Finding a target electron affinity within films that contain aluminium

Using PBE in SIESTA 5.4.2, I calculate the electron affinity of 12 films that contain aluminium one at a time until one gives 3.68 eV within 0.03 eV. For each candidate, the mean nearest-neighbour distance is available from earlier calculations:

| candidate | crystal structure | film | mean nearest-neighbour distance (Å) |
|---|---|---|---|
| LiAlF4(110) | – | 9 Å, F at the surface | 1.74 |
| Al2B2PN3(010) | Cm | 5.4 Å | 1.58 |
| TaAlO4(001) | C2/m | 18.6 Å | 1.88 |
| AlGaSbP(11-20) | R3m | 4.1 Å | 2.42 |
| Al2GaAs3(100) | I-4m2 | 8.0 Å | 2.48 |
| AlGa2Sb2As(010) | Imm2 | 8.6 Å | 2.60 |
| AlP(10-10) | wurtzite | 10.1 Å | 2.35 |
| AlCuTe2(110) | I-42d | 8.6 Å | 2.60 |
| AlGaAsN(11-20) | P3m1 | 3.6 Å | 1.99 |
| Li2AlGaO4(010) | C2/m | 5.8 Å | 1.90 |
| InAlN2(11-20) | – | 7 Å, Al at the surface | 1.92 |
| ScAlO3(001) | C2/m | 11.5 Å | 1.83 |

I chose candidates with this in mind: among films that contain aluminium, earlier results show that the electron affinity is mostly larger where the mean nearest-neighbour distance is larger. I start with LiAlF4(110), whose electron affinity comes out at 3.04 eV. The result is too low. I move to a larger mean nearest-neighbour distance and try AlP(10-10) (2.35 Å), which gives 3.69 eV. So this crystal is the one I was looking for, found after two runs.